The goal is an in-plane stress of -4.49 GPa for HfPtSi (half-Heusler), within 0.50 GPa, by adjusting the biaxial strain in the (111) plane. The runs below were done with PBEsol in Quantum ESPRESSO 7.5. Only the following settings can be run: -1.5, -0.75, +0.75 and +1.5 %.

The first run, at +1.5 %, gives 4.46 GPa. Here it helps to recall that more stretching needs more tensile stress. The value is currently too high, so the next run uses +0.75 % and gives 2.29 GPa. The linear estimate from the last two runs is about -1.59 %. The nearest setting I can use is -1.5 %, and it gives -4.74 GPa. That counts as a match for the target, and the search is finished after three runs.

Here are all the runs described above, in the order they were made:

```
strain (%)	in-plane stress (GPa)
1.5	4.46
0.75	2.29
-1.5	-4.74
```